## Finding the share of In replaced by Al at which In4SbAsP2 (Pm) attains a chosen mean nearest-neighbour distance

Using r2SCAN in VASP 6.6.1, I searched for the share of In replaced by Al at which the calculated mean nearest-neighbour distance of In4SbAsP2 (Pm) equals 2.42 Å to within 0.01 Å. Calculations can be carried out only at the following settings: 0, 25, 50, 75 and 100 %.

My first run used 75 % and gave a value of 2.44 Å. With the result above the target and no direction yet known, I tried 50 % next, which gave 2.48 Å.

Since the result moved away from the target, I turned to the other side and calculated at 100 %, finding 2.42 Å. The result agrees with the target within the tolerance, and the search was complete after three runs.

The complete sequence of runs described above is listed in the following table.

\begin{tabular}{lr}
\hline
share replaced (\%) & mean nearest-neighbour distance (Å) \\
\hline
75 & 2.44 \\
50 & 2.48 \\
100 & 2.42 \\
\hline
\end{tabular}